This entry records a search for the biaxial strain in the (001) plane at which AlCdAgTe3 (Cm) attains a volume per atom of 32.016 Å³ to within 0.030 Å³, using r2SCAN in VASP. For this question the available runs cover -0.8, 0, +0.8 and +1.6 % only.

At 0 %, the starting point, the calculation yields 32.225 Å³.

So far the result is too high. It is known that stretching a crystal usually gives it more volume, so -0.8 % is the natural next step, and it gives 31.998 Å³.

This result lies within the tolerance, and the search ends.